I want to find which of 9 crystals that contain aluminium has a shear modulus of 38 GPa, within 2 GPa. I calculate the shear modulus one candidate at a time with PET-OMat-S in UPET 0.3.1.

I list the formation energy of each candidate here, as known from earlier calculations.

```json
[
  {"candidate": "AlGa3In2N6 (Pm)", "formation energy (eV/atom)": -0.4103},
  {"candidate": "AlGeAsSe (P4/mmm)", "formation energy (eV/atom)": -0.1934},
  {"candidate": "Al5Ga4In3As12 (P1)", "formation energy (eV/atom)": -0.3540},
  {"candidate": "ZnAl3Co12 (P4/mmm)", "formation energy (eV/atom)": -0.1147},
  {"candidate": "Al9Ni2Pt (P4/mmm)", "formation energy (eV/atom)": -0.3080},
  {"candidate": "SrAl2Ag (P4/mmm)", "formation energy (eV/atom)": -0.0762},
  {"candidate": "Al7Co2Cu3Ru2 (P4mm)", "formation energy (eV/atom)": -0.4479},
  {"candidate": "Al3GaInSb5 (Pm)", "formation energy (eV/atom)": -0.1253},
  {"candidate": "Al2Ga3In5As10 (Pm)", "formation energy (eV/atom)": -0.2926}
]
```

For crystals that contain aluminium, earlier results suggest that the shear modulus is mostly lower when the formation energy is higher. I pick the next candidate with this in mind. My first calculation is for Al2Ga3In5As10. The result is 30 GPa. To bring the value up I go to a lower formation energy: Al5Ga4In3As12 at -0.3540 eV/atom gives 34 GPa. The last two results define a straight line that reaches the target at a formation energy of about -0.4154 eV/atom. Of the candidates not yet calculated, AlGa3In2N6 (-0.4103 eV/atom) is closest, and its result is 84 GPa. After three runs, I have not found a suitable crystal. The results and the search rule place the wanted formation energy between -0.4103 eV/atom and -0.3540 eV/atom, and no remaining candidate lies there. Al5Ga4In3As12 came closest, with 34 GPa.